I looked for a crystal among 9 crystals that contain lutetium with a minimum direct gap of 1.58 eV, within 0.10 eV, calculating the minimum direct gap for one candidate at a time with SCAN in GPAW. All calculations used structures that had previously been relaxed with r2SCAN.

The table below gives the known mean atomic mass for every candidate.

```
candidate           mean atomic mass (u)
LuGaO3 (P6_3/mmc)                  58.54
LuYO3 (P6_3/mmc)                   62.37
LuTaSiGeO8 (I-4m2)                 48.72
La2LuTaO7 (Cmmm)                   67.79
LaLuAl2O6 (P-3m1)                  46.38
LuAlO3 (P6_3/mmc)                  49.99
LuAlO3 (Imma)                      49.99
LuGaO3 (R3m)                       58.54
Lu2H2C (I-4m2)                     72.79
```

In earlier results for crystals that contain lutetium, the ones whose mean atomic mass is higher mostly have a minimum direct gap that is smaller. This trend, which I apply only within crystals that contain lutetium, guided the choice. For the first candidate, LuGaO3 (P6_3/mmc), the calculation gives 3.17 eV. Because this is too high, I picked Lu2H2C next, with a higher mean atomic mass (72.79 u). The calculation yields 1.59 eV. That is within the tolerance of the target, and I stopped the search at this crystal.